This search asks at which biaxial strain in the (001) plane GeO2 (rutile) reaches a maximum zone-centre phonon frequency without LO shift of 877 cm⁻¹, within 3 cm⁻¹. CP2K 2026.2 with LDA supplies the values. Only the settings -2, -1, 0, +1 and +2 % are available for a run, and the search stays within them.

The first run, at +2 %, gives 810 cm⁻¹. The search starts at the end of the available range, but the value there is too low. As a result, every remaining candidate lies on one side, and 0 % comes next. It yields 838 cm⁻¹. Drawing a straight line through the last two results, we expect the target at about −2.8 %. The closest setting we can use is −2 %, which yields 876 cm⁻¹. That is close enough to the target of 877 cm⁻¹, and the search ends here.